The c-axis Drude plasma energy of crystals of two elements and the search for a target value

This section describes a search among 12 crystals of two elements for a c-axis Drude plasma energy of 7.9 eV, allowing 0.2 eV. Candidates are calculated one at a time with PBE in VASP. Before these calculations, the structures were relaxed with a different method, PBEsol. Earlier calculations provide the Fermi velocity of every candidate. These values are collected in the following table.

```json
[
  {"candidate": "Ag2Au", "structure": "R-3m", "mean Fermi velocity (×10⁵ m/s)": 12.888},
  {"candidate": "TaB2", "structure": "P6/mmm", "mean Fermi velocity (×10⁵ m/s)": 8.857},
  {"candidate": "NbB2", "structure": "P6/mmm", "mean Fermi velocity (×10⁵ m/s)": 8.265},
  {"candidate": "IrRu", "structure": "P-3m1", "mean Fermi velocity (×10⁵ m/s)": 5.375},
  {"candidate": "CuPt", "structure": "R-3m", "mean Fermi velocity (×10⁵ m/s)": 7.601},
  {"candidate": "NiRu", "structure": "R-3m", "mean Fermi velocity (×10⁵ m/s)": 3.768},
  {"candidate": "RhRu", "structure": "P-3m1", "mean Fermi velocity (×10⁵ m/s)": 4.551},
  {"candidate": "VB2", "structure": "P6/mmm", "mean Fermi velocity (×10⁵ m/s)": 4.992},
  {"candidate": "RhRu", "structure": "R-3m", "mean Fermi velocity (×10⁵ m/s)": 6.238},
  {"candidate": "InAg2", "structure": "R-3m", "mean Fermi velocity (×10⁵ m/s)": 11.586},
  {"candidate": "RuMo", "structure": "R-3m", "mean Fermi velocity (×10⁵ m/s)": 5.699},
  {"candidate": "VSi2", "structure": "I4/mmm", "mean Fermi velocity (×10⁵ m/s)": 5.062}
]
```

The search is guided by a trend seen in earlier results for crystals of two elements, namely that those with a higher Fermi velocity mostly also have a higher c-axis Drude plasma energy.

The first candidate is VB2. Its c-axis Drude plasma energy is 6.6 eV. To raise the value, the next candidate is CuPt, with a higher Fermi velocity, namely 7.601 ×10⁵ m/s. Its result is 5.0 eV. For CuPt the value has moved the wrong way, although the Fermi velocity suggested otherwise. This is a reminder that the Fermi velocity is only a rough guide, and the search continues. To raise the value, the next candidate is Ag2Au, with a higher Fermi velocity, namely 12.888 ×10⁵ m/s. Its result is 7.8 eV. This value lies within the tolerance of the target, so this crystal is the one we were looking for.